Search over 14 crystals of space group P3m1 for a shear modulus of 45 GPa, within 5 GPa. Method: PBE. Program: GPAW. One candidate per run. Known mean nearest-neighbour distance, taken from earlier calculations, per candidate:

```
candidate    mean nearest-neighbour distance (Å)
AlGaInSb3                                  2.718
Cd2HgTe3                                   2.860
Si4SnC5                                    1.912
Mg3ZnO4                                    1.994
AlIn2As2P                                  2.535
ScGaInN3                                   2.230
Al3As2P                                    2.433
ZnCd2Se3                                   2.577
LiGaS2                                     2.315
GaAlSb2                                    2.687
ScCuTe2                                    2.667
Si3PbC4                                    1.925
AlIn3N4                                    2.069
MgCd3Te2Se2                                2.728
```

For crystals of space group P3m1, earlier results indicate that the shear modulus is mostly lower where the mean nearest-neighbour distance is larger. The search uses this to decide which candidate to try.

Starting with ZnCd2Se3 gives a shear modulus of 18 GPa.

Below the target. A smaller mean nearest-neighbour distance is needed, so Al3As2P comes next, with 2.433 Å. Its result is 42 GPa.

This crystal meets the target. Done.